# The biaxial strain in the (001) plane at which MnFeB2 (P2_1/m) reaches the target mean nearest-neighbour distance

For MnFeB2 (P2_1/m), the mean nearest-neighbour distance is to be brought to 1.965 Å, within 0.001 Å, by varying the biaxial strain in the (001) plane. Calculations with PBEsol in VASP 6.6.1 supply the values. The accessible settings are limited to -0.5, 0, +0.5 and +1 %.

Run one is made at 0 % and gives 1.961 Å. So far the result is too low. It is known that stretching a crystal usually moves its atoms apart. The search therefore moves to +0.5 %, which gives 1.965 Å. This is within the tolerance, and the search ends.